For TaMoN2 (Pmm2), the aim is to find the share of N replaced by C at which the lattice parameter c comes to 2.949 Å within 0.002 Å. Calculations with PET-OMAD-S, carried out in UPET, settle the matter. Runs are possible at no settings other than 0, 16.7, 66.7, 83.3 and 100 %, so the question can be answered only to within the spacing of this set.

The first run, at 0 %, gives 2.902 Å.
Since the first run used a boundary setting and fell short of the target, there was no choice about the direction in which to proceed. The following run, with 16.7 %, gave 2.914 Å.
The last two runs, joined by a straight line, suggest that the target is reached at about 65 %. We therefore take 66.7 %, the nearest setting, and obtain 2.934 Å.
Since the last step moved towards the target without reaching it, the setting is carried on to 83.3 %, which yields 2.945 Å.
The change was in the right direction but fell short, and a run at 100 %, further along, gives 2.954 Å.
Although the results for 83.3 % and 100 %, which are neighbours among the available settings, bracket 2.949 Å, neither falls within the tolerance, and the search closes without success. The closer result belongs to 83.3 %, at 2.945 Å, and a linear interpolation places the target at roughly 91 %.